Our aim is a band gap of 1.67 eV for SiSeS (P1), within 0.02 eV, by choosing the share of Si replaced by Sn. We find the right setting through PBEsol calculations done with VASP 6.6.1. Calculations can be run only at the settings 0, 25, 50, 75 and 100 %.

At 50 %, the first calculation yields 1.64 eV. The result falls short of the target, and we do not yet know which way to go. So we try 75 %, where the value is 1.55 eV. That took us further from the target, so we try 0 % instead, on the other side, and obtain 2.51 eV. The results at 0 % and 50 % bracket the target. A run at 25 %, in between, gives 1.68 eV. With this, the target of 1.67 eV is met within the tolerance, and we stop. To hit 1.67 eV exactly, interpolation between the runs suggests a setting of about 31.2 %.